**Search for the biaxial strain in the (0001) plane that yields a target strain normal to the plane in SiGe (P-6m2)**

For SiGe (P-6m2), the biaxial strain in the (0001) plane yielding a strain normal to the plane of 0.428 % to within 0.040 % is sought. r2SCAN calculations with the unnamed code are used for this purpose. Runs could be performed at -1.6, -0.8, +0.8 and +1.6 % only.

At -0.8 %, a value of 0.217 % is obtained.

-1.6 % was tried next, because the value so far was too low and a crystal that is stretched in a plane usually gets thinner across it. It gave 0.449 %.

The tolerance is therefore satisfied, and the search was completed after two runs.

By interpolating between the calculated points, a value of precisely 0.428 % is expected near -1.528 %.